Finding the pressure that gives TiSnPbC (P3m1) a chosen volume per atom

Our task is to find the pressure at which TiSnPbC (P3m1) has a volume per atom of 20.160 Å³, within 0.050 Å³. Calculations with PBEsol, run in VASP 6.6.1, will answer it. The choice is restricted to 0, 1, 2 and 4 GPa, since these are the only settings at which a run can be made.

At 4 GPa, the starting point, the result is 19.453 Å³. So far the value is too low. Physics gives a clear hint here: pressure lowers the volume per atom. Following that hint, we move to 1 GPa and obtain 20.143 Å³. That is close enough to the target of 20.160 Å³, so we stop.